The goal is a volume per atom of 21.95 Å³, within 0.30 Å³. There are 14 crystals that contain sulfur to choose from, and each is calculated with PBE+D3(BJ) in VASP only when needed. Each candidate's mean atomic mass is given below. It does not need to be calculated:

| candidate | structure | mean atomic mass (u) |
|---|---|---|
| NbWMo2S8 | P3m1 | 60.43 |
| BiSb3S6 | R3m | 76.66 |
| As2SeS2 | Cm | 58.59 |
| TaMo2SnSe3S5 | P3m1 | 74.06 |
| NbMoS4 | Pm | 52.85 |
| PtSnTe2S2 | P3m1 | 105.52 |
| ZrPtSe3S | P3m1 | 92.55 |
| SnSeS | R3m | 76.58 |
| VMoSe2S2 | P3m1 | 61.49 |
| Ge2SeS3 | P3m1 | 53.40 |
| WTeS | P6_3mc | 114.50 |
| In8Te2Se5S | Pm | 100.04 |
| SF4 | P2_12_12_1 | 21.61 |
| SnS2 | Pa-3 | 60.94 |

In earlier results for crystals that contain sulfur, crystals with a higher mean atomic mass mostly show a larger volume per atom. That is the rule used here to select candidates.

The search begins with As2SeS2, whose volume per atom is 21.32 Å³.

That is too low, so the next candidate should have a higher mean atomic mass: VMoSe2S2, with 61.49 u. It gives 18.10 Å³.

The result for VMoSe2S2 moved away from the target, against the rule of thumb, so mean atomic mass is not all that counts. The search goes on. With the value below the target, ZrPtSe3S is chosen for its higher mean atomic mass of 92.55 u. It yields 21.84 Å³.

Here the search ends, since this is the crystal we wanted.